The density of Hf3GeO8 (P-43m) was calculated with VASP at the PBE level for several values of the biaxial strain in the (111) plane, until a value of 9.269 g/cm³ was reached within 0.020 g/cm³. The search is limited to the values -2, -1, 0, +1 and +2 %, at which calculations can be performed.

The first calculation, performed at 0 %, yielded 9.432 g/cm³. The value obtained so far was too high. Since stretching a crystal usually lowers its density, the search moved to +1 %, which gave 9.345 g/cm³. From a straight line through the two most recent points, the target is expected at about +1.9 %. The run at +2 %, the nearest available setting, yielded 9.263 g/cm³. With this value, the target is reproduced within the tolerance, and the search was terminated.

The runs described above are summarized below in chronological order.

| strain (%) | density (g/cm³) |
|---|---|
| 0 | 9.432 |
| 1 | 9.345 |
| 2 | 9.263 |